At which biaxial strain in the (001) plane does the in-plane stress of Y2Sc3N5 (C2/m) come to 3.122 GPa, within 0.600 GPa? This was determined from MACE-MPA-0+D3(BJ) calculations in MACE. Only the settings -1.5, -0.75, +0.75 and +1.5 % are accessible in the present set of runs.

Our initial setting of −0.75 % gives −3.298 GPa. At this stage the result was too low. It is known that more stretching needs more tensile stress, so +0.75 % was chosen next, giving 3.211 GPa. The result agrees with the target of 3.122 GPa within the tolerance, so the search stopped here. A value of exactly 3.122 GPa corresponds, by interpolation, to roughly +0.729 %.